### Finding a crystal with a given Fermi velocity among crystals of space group P4/mmm that contain gold

This search goes through 13 crystals of space group P4/mmm that contain gold to find one with a Fermi velocity of 4.83 ×10⁵ m/s, within 0.40 ×10⁵ m/s. Candidates are calculated one by one with PBEsol, using GPAW 26.7.0. Each candidate's mean nearest-neighbour distance is known from earlier calculations. The values are:

\begin{tabular}{lr}
\hline
candidate & mean nearest-neighbour distance (Å) \\
\hline
Ga2FeAu & 2.5613 \\
Ag3Au & 2.8670 \\
BaMnAu2 & 2.9409 \\
InAuAs2 & 2.6849 \\
Mn2CoAu & 2.5566 \\
GaAuMo2 & 2.7314 \\
AuSn & 3.0202 \\
GaFe2Au & 2.6084 \\
TiCu2Au & 2.6337 \\
Li2TiAu & 2.6411 \\
Mn2AuIr & 2.6514 \\
TlAuAs2 & 2.7744 \\
InAu2Sb & 3.0080 \\
\hline
\end{tabular}

For crystals of space group P4/mmm that contain gold, earlier results give a useful rule: when the mean nearest-neighbour distance is larger, the Fermi velocity is mostly higher too. The choice below follows this rule.

First, InAuAs2 is calculated. The result is a Fermi velocity of 8.94 ×10⁵ m/s.

To lower the result, we choose a smaller mean nearest-neighbour distance. The candidate Mn2CoAu (2.5566 Å) gives 4.58 ×10⁵ m/s.

This crystal meets the target of 4.83 ×10⁵ m/s within the tolerance. The search ends here, after two runs.